This search looks for the thickness of a film with (010) faces that brings the mean nearest-neighbour distance of FeCoNi (Imm2) to 2.4678 Å within 0.0008 Å, using LAMMPS with EAM. The set of settings that can be run is fixed to 3.5, 5.3, 7 and 8.8 Å.

Running at 8.8 Å first, we obtain 2.4836 Å. With the first run at the end of the range already too high, every remaining candidate lies on one side. The workflow picks 5.3 Å and obtains 2.4704 Å.

The direction is right and the step was too short. Going on to 3.5 Å, we get 2.4680 Å. The result falls within the tolerance, which completes the search.

For reference, here are all of the runs from this section in the order they were made.

```
thickness (Å)  mean nearest-neighbour distance (Å)
8.8                                         2.4836
5.3                                         2.4704
3.5                                         2.4680
```